The task is to pick out, from 10 crystals of space group F-43m, a crystal whose maximum zone-centre phonon frequency without LO shift is 1817.7 cm⁻¹ within 30.0 cm⁻¹. Each candidate is calculated in turn with PBEsol, using VASP 6.6.1.

Here is the volume per atom of each candidate, as known from earlier calculations:

```
candidate,volume per atom (Å³)
Li6PIO5,11.362
CsRbNaYCl6,29.836
Li2ZnGe,14.006
CaZrHfPbO6,13.824
LiMgAuSn,17.965
CaMgFeH6,8.139
KBaHfNbO6,13.497
Li2InNi,14.342
MnCoRuSi,11.720
BeWO4,20.047
```

The choice was guided by earlier results for crystals of space group F-43m, where those with a larger volume per atom mostly had a lower maximum zone-centre phonon frequency without LO shift.

The first calculation, for CsRbNaYCl6, gave 289.8 cm⁻¹.

Too low, so the search moved to a smaller volume per atom. The next candidate, Li6PIO5 with 11.362 Å³, gave 990.9 cm⁻¹.

The result lies below the target. The next candidate was CaMgFeH6, with a smaller volume per atom of 8.139 Å³, and it gave 1807.4 cm⁻¹.

That matches the target of 1817.7 cm⁻¹ within the tolerance, so this is the crystal I was looking for. It took three runs to find it.